Suppose we need a density of 12.998 g/cm³, within 0.500 g/cm³, and have 15 crystals of space group I4mm that contain platinum to choose from. Using PBE in VASP, we calculate the density of one candidate after another. This table lists the known mean atomic mass of each candidate.

```
candidate      mean atomic mass (u)
PdPt3Si4                        100
Au3Pt3WMo                       182
CuPt2Mo2                        129
CoPtRuSi6                        58
PdPt3SiGe3                      117
FeNiPt                          103
FeCoPt                          103
Pt6BiSb                         188
CoPt3Si4                         95
Au6Pt6W3Mo                      187
Fe2Co2Pt3                       116
Al6Ni2PtRh2Ir                    73
LaAl3Pt                          83
SmPtSi3                          86
CoNiPtSi6                        53
```

We can use a trend from earlier results: in crystals of space group I4mm that contain platinum, a higher mean atomic mass usually comes with a higher density.

We start with CoPtRuSi6. Its density comes out as 6.562 g/cm³.

Too low. We pick a crystal with a higher mean atomic mass, CuPt2Mo2 (129 u), and get 14.496 g/cm³.

The last two results give a linear estimate of about 116 u for the mean atomic mass. Of the remaining crystals, Fe2Co2Pt3, at 116 u, is nearest, and it gives 14.465 g/cm³.

Since the value is too high, the next candidate has a lower mean atomic mass: PdPt3Si4 with 100 u, giving 11.339 g/cm³.

The result is below the target, so we move to a higher mean atomic mass. The crystal FeNiPt, at 103 u, gives 13.168 g/cm³.

This is the crystal we were looking for.